The biaxial strain in the plane normal to [001] at which TiO2 (anatase) reaches a given band gap

The runs below search for the biaxial strain in the plane normal to [001] that gives TiO2 (anatase) a band gap of 2.08 eV, allowing 0.01 eV either way. They were done with LDA in the unnamed plane-wave code. Within this data set, results can only be looked up at 0, +0.6, +1.2, +1.8, +2.4 and +3 %.

Starting at +3 %, the calculation gives 1.82 eV. The search started at one end of the available settings. That first value is too low, so the remaining candidates all lie on one side, and +1.8 % comes next. Its result is 1.91 eV. Drawing a straight line through the last two results puts the target near -0.47 %. The closest setting that can be used is 0 %, and it gives 2.08 eV. The result is within the tolerance, so the search stops here.